Which of 8 crystals that contain iron has a net spin moment per atom of 1.72 μB, within 0.03 μB? The net spin moment per atom is calculated for one candidate at a time with PBEsol in the unnamed code. The table below lists the density of states near the Fermi level of each candidate, taken from earlier calculations.

```json
[
  {"candidate": "Fe3Sn", "structure": "P6_3/mmc", "DOS within 0.2 eV of the Fermi level (states/eV per atom)": 0.64},
  {"candidate": "LuFeBC", "structure": "P4mm", "DOS within 0.2 eV of the Fermi level (states/eV per atom)": 0.61},
  {"candidate": "AlFe6BiN2", "structure": "Fm-3m", "DOS within 0.2 eV of the Fermi level (states/eV per atom)": 1.01},
  {"candidate": "RbFe2Bi2", "structure": "I4/mmm", "DOS within 0.2 eV of the Fermi level (states/eV per atom)": 0.47},
  {"candidate": "Fe2CoPd2", "structure": "I4mm", "DOS within 0.2 eV of the Fermi level (states/eV per atom)": 0.80},
  {"candidate": "Fe2Ni5", "structure": "R-3m", "DOS within 0.2 eV of the Fermi level (states/eV per atom)": 1.38},
  {"candidate": "Fe5Co2Ni3", "structure": "P2/m", "DOS within 0.2 eV of the Fermi level (states/eV per atom)": 0.95},
  {"candidate": "FeRu2Si", "structure": "Heusler", "DOS within 0.2 eV of the Fermi level (states/eV per atom)": 0.72}
]
```

For crystals that contain iron, earlier results point to a trend: a higher density of states near the Fermi level mostly comes with a larger net spin moment per atom. The choice of candidates follows it.

The first candidate is RbFe2Bi2, with a net spin moment per atom of 0.89 μB.

Since the result is too low, the next candidate has a higher density of states near the Fermi level. Fe5Co2Ni3, with 0.95 states/eV per atom, gives 1.73 μB.

The target of 1.72 μB is met within the tolerance by this crystal, and no further candidates are needed.